Which of 13 crystals that contain hafnium has a mean nearest-neighbour distance of 2.17 Å, within 0.02 Å? The mean nearest-neighbour distance is calculated for one candidate at a time with PBE in CP2K. The candidates and their known mean atomic mass are as follows:

```json
[
  {"candidate": "HfVMn", "structure": "Imma", "mean atomic mass (u)": 94.8},
  {"candidate": "BaCaHf2O6", "structure": "I-42m", "mean atomic mass (u)": 63.0},
  {"candidate": "Hf2NbVSi4", "structure": "Pmmm", "mean atomic mass (u)": 76.6},
  {"candidate": "Hf4TiO10", "structure": "C2/m", "mean atomic mass (u)": 61.5},
  {"candidate": "Hf4TiN5", "structure": "I4/mmm", "mean atomic mass (u)": 83.2},
  {"candidate": "HfSi2GeO8", "structure": "P1", "mean atomic mass (u)": 36.3},
  {"candidate": "HfP2", "structure": "P6/mmm", "mean atomic mass (u)": 80.1},
  {"candidate": "HfWO4", "structure": "I-4m2", "mean atomic mass (u)": 71.1},
  {"candidate": "Hf3Nb2N5", "structure": "R-3m", "mean atomic mass (u)": 79.1},
  {"candidate": "Sr2HfSnO6", "structure": "C2/m", "mean atomic mass (u)": 56.8},
  {"candidate": "ZrHf2NbO8", "structure": "Pmm2", "mean atomic mass (u)": 55.8},
  {"candidate": "ZrHf2NiSi4", "structure": "Pm", "mean atomic mass (u)": 77.4},
  {"candidate": "ZrHfTiN3", "structure": "P3m1", "mean atomic mass (u)": 59.9}
]
```

Earlier results on crystals that contain hafnium give a trend. Where the mean atomic mass is higher, the mean nearest-neighbour distance is mostly larger. The choice of candidate follows it. First comes Hf4TiN5, with a mean nearest-neighbour distance of 2.21 Å. The value is too high. So the next pick is HfP2, whose mean atomic mass is lower, at 80.1 u. It gives 2.55 Å. HfP2 moved the result the wrong way despite its mean atomic mass. The mean atomic mass does not decide everything. The search continues. To bring the value down, the search moves to a lower mean atomic mass. With 56.8 u, Sr2HfSnO6 is chosen, and it gives 2.17 Å. This crystal meets the target of 2.17 Å. The search stops here.